Finding the strain along [0001] under uniaxial stress that gives Mg2ZnO3 (P-3m1) a chosen birefringence

The question for Mg2ZnO3 (P-3m1) is at which strain along [0001] under uniaxial stress its birefringence reaches -0.029, within 0.002. We answer it with r2SCAN calculations in the unnamed code. The calculations can only be run at the following settings: -3.6, -2.4, -1.2 and 0 %.

The first run, at 0 %, gives -0.019. Since the first run, made at the end of the range, gave a value that was too high, every setting that could lower it lies on the same side. We take −2.4 % next and find -0.035. From a straight line through the two latest points, the target should lie near −1.5 %. The closest setting available, −1.2 %, yields -0.024. No setting meets the tolerance. The target of -0.029 falls between the results for the neighbouring settings −2.4 % and −1.2 %, and there is no setting between these two to try. Of the two, −1.2 % comes closer, giving -0.024. Interpolating linearly, we would expect the target near −1.7 %.